**Screening crystals that contain copper for a target density**

Which of 9 crystals that contain copper has a density of 7.25 g/cm³, within 0.10 g/cm³? To find out, we calculate the density of one candidate after another with PBEsol in VASP 6.6.1.

Each candidate's mean atomic mass, which is known beforehand, is given below.

| candidate | structure | mean atomic mass (u) |
|---|---|---|
| ScInCu2S4 | P222_1 | 51.89 |
| Al3CoCu2 | Fmm2 | 44.50 |
| LuCuBiI | P3m1 | 143.60 |
| CuBiO2 | P2_1/m | 76.13 |
| AlCu2Au | Heusler | 87.76 |
| CuAg3O2 | R-3m | 69.86 |
| AlCuSO | R3m | 34.65 |
| AlInCu2Te4 | I-4 | 97.41 |
| Al3CoCu3 | Imm2 | 47.22 |

In earlier results for crystals that contain copper, crystals with a higher mean atomic mass were mostly found to have a higher density. This is taken into account when selecting the next candidate. Starting with Al3CoCu2, we obtain a density of 5.54 g/cm³. That is below the target, so we choose CuBiO2, whose mean atomic mass of 76.13 u is higher. It gives 7.96 g/cm³. A straight line through the last two results places the target at a mean atomic mass of about 66.85 u. The closest remaining candidate is CuAg3O2 (69.86 u), which gives 7.21 g/cm³. Since this is within the tolerance of the target, no further crystals need to be examined.